We searched for the pressure that brought the band gap of Ga8SeS7 (P3m1) to 1.346 eV, within 0.010 eV, using RPBE+D3 calculations performed with GPAW 26.7.0. All crystal structures had been relaxed with PBE+D3(BJ) before these calculations. The grid of settings comprised 0, 0.5, 1 and 2 GPa only.

The first run, at 0 GPa, gave 1.553 eV. The starting run was made at the end of the available range, and its value was too high. Only settings on one side were left, and 0.5 GPa was tried next. It gave 1.487 eV. The straight line through the previous two runs crossed the target at about 1.57 GPa. At 2 GPa, the setting nearest to this, the value was 1.348 eV. The value was within the tolerance, and the search was complete after three runs.